Goal: a mean nearest-neighbour distance of 2.410 Å for W3MoS8 (Pmm2), within 0.001 Å, by choice of biaxial strain in the (010) plane. The runs are done with PBE+D3(BJ) in the unnamed code. Only the settings -0.8, 0, +0.8 and +1.6 % are available for runs.

The search begins at +1.6 %, with a result of 2.415 Å. So far the result is too high. We know that stretching a crystal usually moves its atoms apart. This points to 0 % as the next setting, which gives 2.405 Å. A straight line through the last two runs reaches the target at about +0.80 %. The nearest available setting is +0.8 %, which gives 2.410 Å. This falls within the tolerance. The search is complete after three runs.